### Dependence of the mean nearest-neighbour distance of AlGa2N3 (P3m1) on thickness of a film with (11-20) faces

For AlGa2N3 (P3m1), the thickness of a film with (11-20) faces was sought at which the mean nearest-neighbour distance equalled 1.885 Å to within 0.001 Å. The mean nearest-neighbour distance was calculated with SevenNet-l3i5+D3(BJ) using SevenNet. Only the settings 4.7, 6.3, 7.9 and 9.5 Å were accessible to the calculations.

The first run, at 4.7 Å, gave 1.861 Å. Since the first run already lay at an end of the range and fell below the target, the remaining choices lay on a single side. The search moved to 7.9 Å, where the result was 1.880 Å. The last step had gone in the right direction but not far enough, so the next run was made further on, at 9.5 Å. It gave 1.884 Å. The target was reached at 9.5 Å, with a value of 1.884 Å. The search had taken three runs.